### The pressure at which Ag3AsSe3 (R3c) reaches a set lattice parameter a

The task is to find the pressure at which the lattice parameter a of Ag3AsSe3 (R3c) reaches 11.43 Å, within 0.02 Å. Calculations with PET-MAD-S 1.6 in UPET 0.3.1 answer this. Calculations are available only at 0, 1.5, 3, 4.5 and 6 GPa.

A first calculation at 0 GPa yields 11.49 Å. A result that is too high calls for a change of setting. The change is chosen because pressure usually shortens the lattice parameters. 1.5 GPa is taken next. It yields 11.39 Å. No setting meets the tolerance. The target of 11.43 Å falls between the results for 0 GPa and 1.5 GPa. These two settings are neighbours. 1.5 GPa comes closest, at 11.39 Å. Linear interpolation puts the target at about 0.9 GPa.